I want the density of Ti2NiPtSi2 (Pmn2_1) to come to 7.802 g/cm³, within 0.010 g/cm³, and I search for the biaxial strain in the (010) plane that achieves this with SevenNet-l3i5 calculations in SevenNet. Keep in mind that the calculations cover just -1.5, -0.75, 0, +0.75 and +1.5 %. Values in between were not computed.

My first run, at 0 %, gives 7.909 g/cm³. With the value too high, I look at what we know: stretching a crystal usually lowers its density. This points me to +0.75 %, and that run gives 7.856 g/cm³. A straight line through the last two runs reaches the target at about +1.51 %. The nearest setting available is +1.5 %, and it gives 7.803 g/cm³. This meets the target of 7.802 g/cm³ within the tolerance, and the search stops.